We're looking among 13 crystals of space group I-42m for one with a band gap of 1.087 eV, give or take 0.200 eV. Each candidate is calculated with PBE in VASP, one after the other. What we already know for every candidate is the mean atomic mass, listed here.

| candidate | mean atomic mass (u) |
|---|---|
| Zr3HfO8 | 48.3 |
| Cu2ZnSnSe4 | 78.4 |
| CaTi2PbO6 | 43.9 |
| Be3CdO4 | 25.4 |
| NaLaSn2O6 | 49.5 |
| CaZr2PbO6 | 52.6 |
| CrCu2SnS4 | 53.3 |
| ZnCu2GeTe4 | 96.9 |
| Sc2ZnSe4 | 67.3 |
| HfAg4S4 | 82.0 |
| CaLi2GeO4 | 23.8 |
| Rb3VSe4 | 77.9 |
| CaHf2PbO6 | 70.0 |

The choice is guided by earlier results for crystals of space group I-42m, in which a higher mean atomic mass mostly came with a smaller band gap.

First we calculate Zr3HfO8. The result is 4.135 eV.

Too high. We go to a higher mean atomic mass and take ZnCu2GeTe4, whose mean atomic mass is 96.9 u. That gives 0.000 eV.

A straight line through the last two results puts the target at a mean atomic mass of about 84.1 u. Of the crystals left, HfAg4S4 comes nearest with 82.0 u, and it gives 1.068 eV.

Since the result is within the tolerance of the target value, this is the crystal we wanted.